I look for the pressure that gives Mg3TeSeS (P3m1) a volume per atom of 27.2 Å³, within 0.1 Å³. Method: PBE, run in GPAW 26.7.0. I can only run the calculation at 0, 0.5, 1 and 2 GPa.

The first run, at 0.5 GPa, gives 27.5 Å³. I need to correct a value that is too high. Given that pressure lowers the volume per atom, the setting to try is 2 GPa. It yields 26.7 Å³. The last two points, joined by a straight line, put the target near 1.06 GPa. Closest available: 1 GPa. It gives 27.2 Å³. This result is within the tolerance, so no further runs are needed.